### Screening films with (010) faces for a given electron affinity

The aim is to find, among 10 films with (010) faces, a crystal whose electron affinity is 5.844 eV within 0.200 eV. Each candidate is calculated in turn with PBE0@PBE in GPAW 26.7.0. Geometries come from a prior relaxation with PBE.

The following values of band gap for the candidates come from earlier calculations.

| candidate | crystal structure | film | band gap (eV) |
|---|---|---|---|
| YF3(010) | Pnma | 10.4 Å | 10.242 |
| SiGeO4(010) | Cmmm | 6.2 Å | 4.974 |
| GeSnN2(010) | Ima2 | 7.8 Å | 2.549 |
| Ge2SnN4(010) | P2_1/m | 4.8 Å | 1.380 |
| AlAgSeS(010) | Cc | 8.3 Å | 3.490 |
| AlGa2As3(010) | Imm2 | 18.3 Å | 2.274 |
| Al3BP4(010) | Cm | 9.3 Å | 2.878 |
| GeSnO4(010) | P2_1/c | 5.0 Å | 3.431 |
| SrMgF4(010) | Cmc2_1 | 7.4 Å | 9.208 |
| Ca2ClF3(010) | – | 8 Å, Cl at the surface | 5.861 |

Earlier results for films with (010) faces show that those with a larger band gap mostly have a smaller electron affinity, and this guides the choice. First up is SiGeO4(010), with a result of 4.759 eV. Too low, so the search moves to a smaller band gap. Al3BP4(010), at 2.878 eV, gives 3.388 eV. Contrary to the rule of thumb, Al3BP4(010) lands further from the target. Band gap alone does not decide the outcome, and the search continues. Since the value is too low, Ge2SnN4(010) follows, with its smaller band gap of 1.380 eV. The result is 5.684 eV. This crystal is the one that was looked for, so the search ends here.